# Screening crystals that contain lithium for a given Young's modulus

Which of 12 crystals that contain lithium has a Young's modulus of 17 GPa, within 4 GPa? I calculate the Young's modulus one candidate at a time with SevenNet-l3i5 in SevenNet. Earlier calculations give the formation energy of each candidate:

| candidate | structure | formation energy (eV/atom) |
|---|---|---|
| LiBiO3 | R32 | -1.202 |
| LiNbS3 | R-3 | -0.977 |
| LiSmO2 | P6_3/mmc | -2.743 |
| LiAu7O4 | C2/m | -0.243 |
| Sr4Li4Al3Sn | P3m1 | -0.183 |
| LiMgF3 | cubic perovskite | -3.136 |
| LiAg2AsO4 | I-42m | -0.982 |
| NaLiS | half-Heusler | -1.147 |
| LiPbBr3 | cubic perovskite | -0.927 |
| LiZnCu2 | P4/mmm | -0.116 |
| Na2LiGa3Se3S3 | P31c | -0.771 |
| Li2PbTeO6 | R3 | -1.320 |

Among crystals that contain lithium, a higher formation energy has mostly gone with a lower Young's modulus in earlier results. This guides which candidate I try next.

My first run is for Na2LiGa3Se3S3. The Young's modulus is 30 GPa.

Too high. I pick LiAu7O4, with a higher formation energy of -0.243 eV/atom, and get 19 GPa.

LiAu7O4 meets the target with 19 GPa, after two runs.